# Selection of crystals that contain zinc by minimum direct gap

For 9 crystals that contain zinc, the minimum direct gap is calculated successively with mBJ in VASP until one is found with a value of 2.03 eV, within 0.04 eV. The atomic positions and cell shapes were taken from earlier relaxations carried out with PBEsol. The following table lists the candidates together with their mean atomic mass, which is already known.

| candidate | structure | mean atomic mass (u) |
|---|---|---|
| NaZnHI2 | Pmmm | 68.6 |
| MgZnHgS3 | P3m1 | 64.4 |
| Zn4TeSe3 | Cm | 78.3 |
| ZnGa6SiN8 | P-42m | 39.0 |
| Mg3Zn2O5 | I4/mmm | 28.4 |
| ZnHgPI | Pmm2 | 106.0 |
| Zn3TeO6 | R3 | 42.0 |
| Zn2Cd3Se2S3 | R3m | 72.2 |
| ZnCd3Se4 | P-43m | 89.8 |

The choice of candidates rests on earlier findings for crystals that contain zinc, according to which their mean atomic masses and minimum direct gaps mostly vary in opposite directions. The initial candidate, ZnCd3Se4, gives a value of 2.12 eV. Because this value is above the target, the next calculation concerns ZnHgPI, whose mean atomic mass is higher, at 106.0 u. It returns 2.05 eV. This crystal thus satisfies the condition of the search, which ends here.